At which pressure does the volume per atom of HfSn3O8 (I-42m) come to 11.19 Å³, to within 0.03 Å³? We answer this question with PET-MAD-S 1.6 calculations in UPET 0.3.1. Runs may be carried out at 0, 2.5, 5, 7.5 and 10 GPa, and at no other settings.

We begin at 5 GPa, which yields 11.06 Å³.

We know from physics that pressure lowers the volume per atom. With the present value too low, the appropriate next setting is 2.5 GPa, and the calculation there gives 11.21 Å³. This value is close enough to 11.19 Å³, and the search is complete after two runs.